# Finding the pressure that gives TaC (rock salt) the volume per atom I want

The question is at which pressure the volume per atom of TaC (rock salt) reaches 11.055 Å³, within 0.020 Å³, and PBE calculations in GPAW 26.7.0 are used to find it. Runs are only possible at 0, 2.5, 5, 7.5 and 10 GPa, so the answer has to come from one of those settings.

Starting at 0 GPa, the calculation yields 11.219 Å³. At this point the result is too high. We know that pressure lowers the volume per atom, so the search moves to 2.5 GPa, and that run gives 11.135 Å³. From a straight line through the last two runs, the target should be met at around 4.9 GPa. The closest setting is 5 GPa, and it gives 11.053 Å³. The result is within the tolerance, which ends the search after three runs.